Matching a wanted surface energy across films that contain tin

The search covers 13 films that contain tin and looks for a surface energy of 0.30 J/m², allowing 0.04 J/m². Candidates are calculated singly with PBE, using VASP 6.6.1. As a starting point, the workflow draws on earlier calculations of the mean nearest-neighbour distance, listed here for every candidate.

```
candidate           crystal structure    film  mean nearest-neighbour distance (Å)
Sr2ZrSnO6(100)                   I4/m   8.7 Å                                2.132
CaZrCu2Sn2(11-20)                 R3m   6.7 Å                                2.692
SrSnO3(001)                      Pnma   5.8 Å                                2.096
SnSiO4(010)                      Cmmm   6.5 Å                                1.863
PbSnS2(11-20)                    R-3m   6.3 Å                                2.785
GeSn2Te2Se(010)                P2_1/m   4.3 Å                                2.790
Sn2Pb3Se3S2(11-20)               R-3m   6.4 Å                                2.730
Zr2SiSnO8(100)                  I-4m2   3.4 Å                                1.854
NiPtSn2(010)                     Pnnm  14.2 Å                                2.634
InAgSn(11-20)                    P3m1   6.8 Å                                2.873
ZrHfNi2Sn2(11-20)                 R3m   8.7 Å                                2.561
AuPdSn2(11-20)                  P-3m1   8.5 Å                                2.748
Sn2TeSe(11-20)                   R-3m   8.8 Å                                2.854
```

Among films that contain tin, earlier results show that those with a larger mean nearest-neighbour distance mostly have a lower surface energy. This guides the choice of the next candidate.

Starting the search, NiPtSn2(010) is calculated first and gives 0.95 J/m².

This is too high, so the next candidate should have a larger mean nearest-neighbour distance. The choice is InAgSn(11-20), whose mean nearest-neighbour distance is 2.873 Å, and it gives 0.31 J/m².

This crystal satisfies the target within the tolerance, which ends the search after two runs.